### Effective hole mass of Mo2Se3S (Pmn2_1) as a function of biaxial strain in the (001) plane

The question addressed here is which biaxial strain in the (001) plane gives Mo2Se3S (Pmn2_1) an effective hole mass of 0.950 mₑ, with a tolerance of 0.010 mₑ. The answer is obtained from rev-vdW-DF2 calculations in VASP. The set of admissible settings is restricted to -2.4, -1.6, -0.8 and 0 %.

Starting at −1.6 %, the value obtained is 1.097 mₑ. The value exceeds the target, but one run alone does not indicate the direction of change. A second calculation at −2.4 % gives 1.180 mₑ. From the last two points, a linear estimate puts the target at roughly −0.18 %. Using 0 %, the nearest available setting, the calculation gives 0.953 mₑ. This result is within the tolerance, and the search ends after three runs.